Dependence of the maximum zone-centre phonon frequency without LO shift of SnSeS (single layer) on biaxial strain in its plane

Aim: to find the biaxial strain in its plane at which the maximum zone-centre phonon frequency without LO shift of SnSeS (single layer) reaches 326.2 cm⁻¹, within 1.0 cm⁻¹. Method: PBEsol calculations in VASP 6.6.1. Only the settings 0, +1, +2 and +3 % are available for the calculations.

At +1 % the first result is 319.2 cm⁻¹. This is too low. As the direction is not yet known, a second run is made at +3 %, giving 306.0 cm⁻¹.

Drawing a straight line through the two latest results puts the target near -0.1 %, so the next run is at 0 %. It gives 325.7 cm⁻¹. This is within the tolerance, and the search ends.

All calculations performed are summarised in the following table, in chronological order.

| strain (%) | max. phonon at Γ, no LO shift (cm⁻¹) |
|---|---|
| 1 | 319.2 |
| 3 | 306.0 |
| 0 | 325.7 |